Question: which of 11 crystals of three elements reaches a bulk modulus of 177.33 GPa, within 3.00 GPa? Candidates are taken one by one and calculated with PET-OMat-S in UPET. The table below collects the volume per atom for every candidate, as found in earlier calculations.

\begin{tabular}{lrr}
\hline
candidate & structure & volume per atom (Å³) \\
\hline
TiNi2O4 & spinel & 10.635 \\
ZrHf3N4 & Imm2 & 11.830 \\
ZnPtP2 & R3m & 19.732 \\
Fe2Ni4Pt3 & C2/m & 12.781 \\
NiPtSn2 & P-3m1 & 19.121 \\
Nb2GaRh & Pmmm & 16.240 \\
ZnSiO3 & R-3 & 9.344 \\
Fe3Ni2Pt & P3m1 & 12.273 \\
NiPtSi2 & Pmn2\_1 & 13.825 \\
Sc7AlN8 & C2/m & 11.184 \\
MnFeGe2 & P2\_1 & 13.182 \\
\hline
\end{tabular}

Among crystals of three elements, a larger volume per atom has mostly gone with a lower bulk modulus in earlier results. The search uses this to pick candidates. The first candidate is NiPtSi2, with a bulk modulus of 169.38 GPa. Below the target. Next is MnFeGe2, with a volume per atom of 13.182 Å³, which is smaller. The calculation gives 119.97 GPa. Against expectation, the result for MnFeGe2 is further off. So more than the volume per atom matters, and we keep searching. Since the value lies below the target, we take ZnSiO3, whose volume per atom is smaller at 9.344 Å³. Its result is 181.38 GPa. A straight line through the last two results puts the target at a volume per atom of about 9.597 Å³. Of the crystals left, TiNi2O4 comes nearest, at 10.635 Å³, and gives 178.39 GPa. The result is within the tolerance. This is the crystal we were searching for.